Using PBEsol in GPAW 26.7.0, candidates from 13 films with (10-10) faces are calculated one after another to find a surface energy of 0.92 J/m², within 0.09 J/m².

For each candidate, the mean nearest-neighbour distance is already known from earlier calculations:

| candidate | crystal structure | film | mean nearest-neighbour distance (Å) |
|---|---|---|---|
| CoSn(10-10) | P6/mmm | 16.6 Å | 2.530 |
| Al3NiCu2(10-10) | P-3m1 | 10.7 Å | 2.468 |
| AlN(10-10) | wurtzite | 8.1 Å | 1.829 |
| Al3Cu(10-10) | P-3m1 | 9.6 Å | 2.552 |
| ZnTe(10-10) | P6_3mc | 5.0 Å | 2.489 |
| LiGaS2(10-10) | P-3m1 | 15.3 Å | 2.464 |
| AlGa(10-10) | R-3m | 5.0 Å | 2.623 |
| NiBi(10-10) | NiAs type | 3.6 Å | 2.608 |
| Co2Cu(10-10) | P-3m1 | 4.3 Å | 2.332 |
| Pb6SeS5(10-10) | P-3m1 | 7.3 Å | 2.717 |
| NbC(10-10) | NiAs type | 5.4 Å | 2.134 |
| Ta2NbP3(10-10) | P-62m | 9.9 Å | 2.482 |
| Al(10-10) | hcp | 4.9 Å | 2.737 |

For films with (10-10) faces, earlier results point to a link: a larger mean nearest-neighbour distance usually comes with a lower surface energy. The search uses this as a guide.

1. The search opens with Ta2NbP3(10-10), which gives 2.83 J/m².
2. Too high. Next comes Al(10-10), whose mean nearest-neighbour distance is larger, at 2.737 Å, and its result is 0.89 J/m².

Here the search stops, since this crystal meets the target within the tolerance.